**Setting the density of Zr (bcc) by pressure**

For Zr (bcc), I searched for the pressure that gives a density of 6.68 g/cm³, within 0.01 g/cm³. The runs used r2SCAN in VASP. At the moment the only settings I can compute are 0, 0.5, 1 and 1.5 GPa.

Starting at 0 GPa, I got 6.61 g/cm³. The current value is too low. The relevant fact here is that pressure raises the density. Following it, the next setting is 0.5 GPa. That run gives 6.64 g/cm³. Drawing a straight line through the last two points puts the target near 1.17 GPa. The nearest setting I can use is 1 GPa. It gives 6.68 g/cm³. This one is within the tolerance. The search is finished.